At what biaxial strain in the (001) plane is the mean nearest-neighbour distance of WAs2 (C2/m) equal to 2.533 Å, within 0.002 Å? We answer with MS-B86bl runs in VASP. Only the settings -1, -0.5, 0, +0.5 and +1 % can be used for runs.

We begin at 0 % and obtain 2.541 Å. With the value too high and given that stretching a crystal usually moves its atoms apart, the search moves to -1 %. Result: 2.524 Å.

A linear estimate gives about -0.47 %. The nearest setting that can be run is -0.5 %. It gives 2.532 Å. This matches 2.533 Å within the tolerance, which ends the search.